## Among films with (0001) faces, a crystal with the wanted work function

Goal: find, among 12 films with (0001) faces, a crystal whose work function is 3.85 eV give or take 0.05 eV. Method: PBE, code: CP2K, one crystal per run. For each candidate, the mean nearest-neighbour distance is known from earlier calculations and is given in the following table.

```
candidate,crystal structure,film,mean nearest-neighbour distance (Å)
NiSi2(0001),CdI2 type,10.6 Å,2.3987
MoSi2(0001),P6_222,6.6 Å,2.5249
Al3Ni2(0001),P-3m1,9.8 Å,2.4261
NbCo3(0001),P6_3/mmc,8.3 Å,2.4845
TaSiAs(0001),–,"9 Å, As at the surface",2.6018
AlCo2Si2(0001),P-3m1,4.6 Å,2.3464
TaSiGe(0001),P3_212,6.6 Å,2.6258
LiSc(0001),–,"10 Å, Sc at the surface",3.0527
TaGe2(0001),–,"11 Å, Ge at the surface",2.6130
Ti3In(0001),P6_3/mmc,7.1 Å,2.8874
Li(0001),–,"10 Å, Li at the surface",3.0022
NbSi2(0001),P6_422,11.0 Å,2.5906
```

Earlier results for films with (0001) faces show that those with a larger mean nearest-neighbour distance mostly have a smaller work function. We use this to guide the choice among the candidates.

Our first calculation is for Al3Ni2(0001): 4.02 eV. The result is above the target. We move to a larger mean nearest-neighbour distance and pick MoSi2(0001) (2.5249 Å), which gives 4.18 eV. The result for MoSi2(0001) moved away from the target, against the rule of thumb, so the mean nearest-neighbour distance is not all that counts. We carry on with the search. To bring the value down we choose a larger mean nearest-neighbour distance: TaSiGe(0001) has 2.6258 Å and gives 4.48 eV. The value for TaSiGe(0001) moved the wrong way, which shows that the mean nearest-neighbour distance is not the whole story. We keep going. To bring the value down we choose a larger mean nearest-neighbour distance: Ti3In(0001) has 2.8874 Å and gives 4.27 eV. Above target, so we go to LiSc(0001), whose mean nearest-neighbour distance is larger at 3.0527 Å. Result: 3.85 eV. This is close enough to the target of 3.85 eV, and the search ends with this crystal after five runs.